The question is: what pressure brings the lattice parameter b of Zn3Cd3SeS5 (Pmm2) to 5.2130 Å, to within 0.0100 Å? The calculations use PET-MAD-S 1.6 in UPET. The available settings are 0, 4, 8 and 12 GPa. Values between them cannot be run.

We start at 0 GPa. The result is 5.3670 Å.

The next run uses 8 GPa and gives 5.2160 Å. This choice follows from two facts: the value so far is too high, and pressure usually shortens the lattice parameters. The value is close enough to the target of 5.2130 Å, so no further run is needed.